### Determination of the biaxial strain in the (100) plane at which TaP (I4_1md) attains a target in-plane stress

The aim was to find the biaxial strain in the (100) plane for which the in-plane stress of TaP (I4_1md) equals 7.186 GPa to within 1.000 GPa. To this end, PBEsol calculations were run with GPAW. Runs are available at -3, -1.5, +1.5 and +3 % only.

The starting point was -1.5 %, for which -5.389 GPa was found.

So far the result is too low. It is known that more stretching needs more tensile stress. Accordingly, +3 % is chosen as the next setting, and 9.591 GPa is obtained.

As the results at -1.5 % and +3 % enclose the target, a run at +1.5 % was carried out next. The result was 4.780 GPa.

The target of 7.186 GPa is bracketed by the results for +1.5 % and +3 %, two neighbouring settings, yet it is not met within the tolerance by either. Of the two, +3 % comes closest, with 9.591 GPa. If a straight line is drawn between the results, the target is reached at about +2.3 %.